This section describes how I searched for the biaxial strain in the (0001) plane at which the electronic permittivity of SiO2 (P3_121) equals 2.47 within 0.01, with calculations at the PBEsol level in the unnamed code. Only 0, +1.2, +2.4 and +3.6 % can be used as settings.

A first run at 0 % results in 2.50.
First run: an extreme setting, and the value is too high. There is nothing further out in that direction, so the search moves the other way. +1.2 % gives 2.47.
This falls within the tolerance, which ends the search after two runs.